### Locating a wanted volume per atom among crystals of four elements

This entry identifies which of 14 crystals of four elements has a volume per atom of 13.18 Å³, within 0.60 Å³. It calculates the volume per atom for one candidate at a time with PBE in the unnamed plane-wave code.

The candidates and their known mean atomic masses are as follows.

```json
[
  {"candidate": "Hf2SiGeO8 (I-4)", "mean atomic mass (u)": 48.81},
  {"candidate": "Al2Ga3SbAs4 (R3m)", "mean atomic mass (u)": 68.46},
  {"candidate": "AlGa2In2As5 (R3m)", "mean atomic mass (u)": 77.07},
  {"candidate": "Al3InSb2P2 (R3m)", "mean atomic mass (u)": 62.65},
  {"candidate": "NiPtSiGe (Pm)", "mean atomic mass (u)": 88.62},
  {"candidate": "MnCr2AuO4 (C2/m)", "mean atomic mass (u)": 52.49},
  {"candidate": "Cd3Hg3Te5S (Pmmm)", "mean atomic mass (u)": 134.09},
  {"candidate": "Sr2NiWO6 (I4/m)", "mean atomic mass (u)": 51.38},
  {"candidate": "Cr2AuRuO4 (C2/m)", "mean atomic mass (u)": 58.25},
  {"candidate": "Zr2V2WMo (C2/m)", "mean atomic mass (u)": 94.02},
  {"candidate": "La2NiSnO6 (P2_1/c)", "mean atomic mass (u)": 55.12},
  {"candidate": "Ti3Co2NiSi3 (Amm2)", "mean atomic mass (u)": 44.93},
  {"candidate": "Al8Cu4AgIr3 (Cm)", "mean atomic mass (u)": 72.16},
  {"candidate": "ZnRuBiP (R3m)", "mean atomic mass (u)": 101.60}
]
```

Earlier results for crystals of four elements show that those with a higher mean atomic mass mostly have a larger volume per atom. This guides the choice of candidates.

Cd3Hg3Te5S comes first and gives 27.59 Å³. Since the value lies above the target, the search picks Al8Cu4AgIr3, whose mean atomic mass of 72.16 u is lower. It gives 15.17 Å³. A linear estimate from the last two results places the target near a mean atomic mass of 62.24 u. The closest candidate left is Al3InSb2P2, at 62.65 u, which yields 26.69 Å³. The result for Al3InSb2P2 moves away from the target, against the rule of thumb, so the mean atomic mass does not settle the matter alone. Since the value lies above the target, the search picks Ti3Co2NiSi3, whose mean atomic mass of 44.93 u is lower. It gives 13.05 Å³. This crystal is the one the search looks for, so the search stops here.